At which biaxial strain in the (110) plane does the density of ZrHfSi2O8 (I-4m2) come to 5.886 g/cm³? We accept results within 0.010 g/cm³. The calculations use PBEsol in VASP. The runs are limited to -4.5, -3, -1.5 and 0 %.

We start at -3 %. The result is 5.961 g/cm³.
The result was too high, so the setting had to change. From physics, stretching a crystal usually lowers its density. This points to -1.5 %, which gave 5.885 g/cm³.
This is within the tolerance, and the search is finished.